We want the biaxial strain in the (11-20) plane at which the Fermi velocity of CoRh (R-3m) comes to 3.42 ×10⁵ m/s, give or take 0.01 ×10⁵ m/s, and we are finding it with PW91 in VASP. We can carry out the calculations at 0, +1.2, +2.4 and +3.6 %, and at no other settings.

The first run, at 0 %, gives 3.47 ×10⁵ m/s.

A value that is too high from the very end of the range narrows things down to one side. Our next run therefore used +2.4 %, and it returned 3.38 ×10⁵ m/s.

A straight line through the last two runs reaches the target at about +1.3 %. The nearest setting we can use is +1.2 %, which gives 3.42 ×10⁵ m/s.

This is close enough to the target of 3.42 ×10⁵ m/s, and we stop after three runs.